## The share of Ge replaced by Si at which Ge3Sn (P3m1) reaches the wanted lattice parameter a

In this part we want to find the share of Ge replaced by Si at which the lattice parameter a of Ge3Sn (P3m1) reaches 4.10 Å, within 0.01 Å. To answer this we ran calculations with r2SCAN in VASP. The runs were limited to 0, 11.1, 55.6, 88.9 and 100 %, so no other settings were available to us.

The run at 100 % comes out at 4.02 Å.

The value from the first run, at the extreme setting, was too low. With only one direction left to go, we moved on to 55.6 %. This run gave 4.08 Å.

The last step went the right way but not far enough, so we went on to 0 %. It gives 4.16 Å.

The target falls between what we got at 0 % and at 55.6 %. We therefore ran 11.1 %, between the two, and got 4.14 Å.

The target of 4.10 Å lies between the results for 11.1 % and 55.6 %, which are neighbouring settings, but neither result is within the tolerance. The closest one is 55.6 % with 4.08 Å. A straight line between the two results would reach the target at about 41 %.